The task was to identify, among 13 crystals that contain gallium, a crystal with an effective hole mass of 1.65 mₑ ± 0.06 mₑ. I calculated candidates one by one using mBJ in VASP. All structures used here had first been relaxed with PBE.

I start from the minimum direct gap of the candidates, which earlier calculations have already determined. The values are listed below.

```
candidate,minimum direct gap (eV)
GaBiO3 (P6_3/mmc),3.049
GaIn4N5 (R3m),0.728
GaInP2 (R3m),1.502
LiGaS2 (R3m),2.797
VGaSi2O8 (I-4m2),1.957
Al2GaIn2P5 (Cm),2.378
CsGaTeSe (Fmmm),2.559
Zn2GaIn3O8 (Cm),2.386
GaP (zinc blende),2.722
AlGa2SbP2 (P3m1),0.477
GaInN2 (R3m),1.044
AlGa2P2N (P3m1),0.681
LiGaO2 (Pna2_1),5.277
```

Among crystals that contain gallium, earlier results indicate that a larger minimum direct gap usually comes with a larger effective hole mass. This tells me which candidate to try. I began with GaInP2, whose effective hole mass I calculated as 0.27 mₑ. To bring the value up, I picked LiGaO2, with a larger minimum direct gap (5.277 eV), and got 1.67 mₑ. This is the crystal the search was meant to find, and no further candidates need checking.